Finding the biaxial strain in the (001) plane that gives Ag2BrCl (Imma) a chosen density

We want the density of Ag2BrCl (Imma) at 5.845 g/cm³, within 0.007 g/cm³. Calculations with PBE in GPAW tell us which biaxial strain in the (001) plane achieves this. Here the calculation accepts only a few settings, namely 0, +1.2, +2.4 and +3.6 %.

The first run, at +2.4 %, gives 5.761 g/cm³. The last value is too low, and stretching a crystal usually lowers its density. So we step to +1.2 %, where the calculation returns 5.806 g/cm³.

The last two runs, joined by a straight line, put the target at about +0.2 %. We take 0 % as the nearest setting and find 5.848 g/cm³. This is within the tolerance, so the search stops here.